The aim was to find the biaxial strain in its plane at which WSeS (single layer) has a minimum direct gap of 2.2 eV, to within 0.1 eV, using PBEsol calculations in GPAW 26.7.0. Calculations are available only at -2.4, -1.2, 0, +1.2 and +2.4 %, so the answer is limited to these settings.

The first run, at 0 %, gives 1.8 eV. That falls short of the target. To learn which way to move, we ran a second calculation at +1.2 %, with a result of 1.7 eV.

That step went the wrong way, so we moved to -1.2 %, on the other side, which gives 2.0 eV. From a straight line through the two latest points, the target should lie at about -2.8 %. The closest setting, -2.4 %, gives 2.2 eV. This is within the tolerance, which ends the search after four runs.